Which of these 11 crystals of space group I-4 has a minimum direct gap of 0.85 eV, within 0.20 eV? We calculate the minimum direct gap with GLLB-SC in GPAW 26.7.0, one candidate at a time. The structures used here had already been relaxed with another method, r2SCAN.

Here are the candidates together with their known mean atomic mass.

```json
[
  {"candidate": "GaPO4", "mean atomic mass (u)": 27.45},
  {"candidate": "CaGa2Se4", "mean atomic mass (u)": 70.77},
  {"candidate": "SiSnSe4", "mean atomic mass (u)": 77.11},
  {"candidate": "Be2SiSnP4", "mean atomic mass (u)": 36.09},
  {"candidate": "Al4SbAs2P", "mean atomic mass (u)": 51.31},
  {"candidate": "SiSnPb2P4", "mean atomic mass (u)": 85.64},
  {"candidate": "Si5GeN8", "mean atomic mass (u)": 23.22},
  {"candidate": "SiSnPb2As4", "mean atomic mass (u)": 107.61},
  {"candidate": "In2CdS4", "mean atomic mass (u)": 67.18},
  {"candidate": "Ga2CdSe4", "mean atomic mass (u)": 81.11},
  {"candidate": "BeTeO4", "mean atomic mass (u)": 33.43}
]
```

Among crystals of space group I-4, a higher mean atomic mass has mostly gone with a smaller minimum direct gap in earlier results. This tells us where to look first.

1. The search starts at In2CdS4, and the minimum direct gap we obtain is 2.97 eV.
2. The result is above the target, so the next candidate should have a higher mean atomic mass. We take SiSnPb2P4, whose mean atomic mass is 85.64 u, and get 0.82 eV.

So this crystal fits the target within the tolerance, and we stop here.